### A search through crystals of space group R3m that contain iodine for a given lattice parameter a

Which of 8 crystals of space group R3m that contain iodine has a lattice parameter a of 4.47 Å, within 0.01 Å? We calculate the lattice parameter a for one candidate at a time. Each run uses optB88-vdW in CP2K. The table below lists the candidates with their known mean atomic mass.

```
candidate,mean atomic mass (u)
SrPbSbI,135.87
NaYI2F2,67.28
LiYI2F2,64.61
PbIBr,138.00
KYI2F2,69.97
YAgI2F2,81.43
SrPbAsI,124.16
SrPbPI,113.17
```

We know something about crystals of space group R3m that contain iodine from earlier results. Their mean atomic mass and lattice parameter a mostly rise together. So a candidate with a higher mean atomic mass likely has a larger lattice parameter a.

First comes PbIBr. The calculated lattice parameter a is 4.58 Å.

The last result is too high. We therefore try SrPbAsI, whose mean atomic mass of 124.16 u is lower. This gives 4.47 Å.

The result is close enough to the target. This crystal is the answer.